Finding a crystal with a chosen maximum zone-centre phonon frequency without LO shift among crystals that contain copper

The question: which of 12 crystals that contain copper has a maximum zone-centre phonon frequency without LO shift of 685 cm⁻¹, within 20 cm⁻¹? The maximum zone-centre phonon frequency without LO shift is calculated with MACE-MPA-0 in MACE 0.3.16, one candidate at a time. Previous calculations already give one property for each candidate. That property is the volume per atom. The table shows it.

| candidate | structure | volume per atom (Å³) |
|---|---|---|
| Hf4Cu3SnO12 | Im-3 | 11.9 |
| TiAlCuRh | F-43m | 14.1 |
| NbCo2Cu | P4/mmm | 13.0 |
| LiCuRu2O6 | R32 | 10.2 |
| Mn2CoCuSb2 | P-4m2 | 17.7 |
| CuAg2Sn | Pmn2_1 | 17.8 |
| Cu6B2C3O3 | Pmm2 | 10.6 |
| InCoNiCu | F-43m | 13.5 |
| Cu3Ru | P-6m2 | 12.6 |
| Cu6PbSb | P4/mmm | 15.1 |
| Cu3AgO2 | R-3m | 14.5 |
| Co9Cu | Amm2 | 11.0 |

The trend holds within crystals that contain copper. Earlier results link a larger volume per atom to a lower maximum zone-centre phonon frequency without LO shift in most cases. So the volume per atom guides the choice. First candidate: CuAg2Sn, with a maximum zone-centre phonon frequency without LO shift of 150 cm⁻¹. We are below the target. We pick a crystal with a smaller volume per atom. That is Cu3AgO2, with 14.5 Å³, and it gives 587 cm⁻¹. The linear estimate from the last two results is a volume per atom of about 13.8 Å³. Among the remaining candidates, TiAlCuRh is nearest, with 14.1 Å³. The result is 283 cm⁻¹. The rule of thumb does not hold for TiAlCuRh. Its result moved away from the target. Clearly, the volume per atom is not the only factor. We are below the target. We pick a crystal with a smaller volume per atom. That is Hf4Cu3SnO12, with 11.9 Å³, and it gives 698 cm⁻¹. That crystal meets the target of 685 cm⁻¹. The search ends after four runs.